The aim is to find the biaxial strain in the (010) plane at which Nb2WMoS8 (Pmm2) has a mean nearest-neighbour distance of 2.4493 Å, to within 0.0010 Å. The runs use rev-vdW-DF2 in VASP 6.6.1. We can only run the calculations at 0, +1, +2 and +3 %.

First setting: 0 %. Result: 2.4422 Å. Because stretching a crystal usually moves its atoms apart and the current value is too low, the next setting to try is +1 %. This yields 2.4497 Å. This is within the tolerance, so the search ends here. For exactly 2.4493 Å, interpolation between the runs suggests a setting of about +0.95 %.